At which pressure does the band gap of SrS (rock salt) come to 2.727 eV, within 0.008 eV? We answer this with PBE calculations in CP2K 2026.2. Runs are available at 0, 1, 2, 3 and 4 GPa and at no other setting.

At 0 GPa, the first calculation yields 2.900 eV. The opening run at the edge of the range returns a value above the target. That leaves settings on one side only, and 2 GPa comes next, with a result of 2.815 eV. Drawing a straight line through the last two results places the target near 4.1 GPa. We take 4 GPa, the nearest setting we can use, and obtain 2.731 eV. This is within the tolerance, so the search ends.